This entry records a search among 12 crystals that contain silver for one with an elastic constant C44 of 62.2 GPa, to within 4.0 GPa. Candidates are calculated one after another using PBEsol in the unnamed plane-wave code. The formation energy of each candidate is known from earlier calculations and is listed below.

```
candidate    structure  formation energy (eV/atom)
Ta2AgRu         I4/mmm                      0.0730
Ga2AgAsSe2       I-4m2                     -0.3568
TiGa2Ag          I-4m2                     -0.2062
Ti3Co4Ag          R-3m                     -0.2838
Fe3Ag       Cu3Au type                      0.3628
AgPdSn          I4/mmm                     -0.2888
InAg6Sn          P-6m2                     -0.0562
TiAl2Ag          I-4m2                     -0.1898
Y2AgAuO4         P-6m2                     -2.2872
CuAg2Sn          I-4m2                      0.0376
InAgSn             R3m                      0.0494
Ta2Al5Ag        P4/mmm                     -0.1034
```

The choice is guided by a trend seen in earlier results for crystals that contain silver: where the formation energy is higher, the elastic constant C44 is mostly higher as well.

1. For Ta2AgRu, the first candidate, the calculation gave 115.0 GPa.
2. The value lies above the target. The next calculation was for Ga2AgAsSe2, which has a lower formation energy (-0.3568 eV/atom), and the result was 28.1 GPa.
3. A linear estimate from the last two results placed the target at a formation energy of about -0.1881 eV/atom. The nearest candidate left was TiAl2Ag (-0.1898 eV/atom), which gave 51.5 GPa.
4. The straight line through the two latest results met the target at a formation energy of about -0.1134 eV/atom, and Ta2Al5Ag, at -0.1034 eV/atom, was the nearest candidate left. It gave 81.0 GPa.

The search ends here without a match. On the results so far and the rule that guided the search, the wanted crystal should have a formation energy between -0.1898 eV/atom and -0.1034 eV/atom, yet none of the untried candidates falls in that range. The closest result was that of TiAl2Ag, at 51.5 GPa.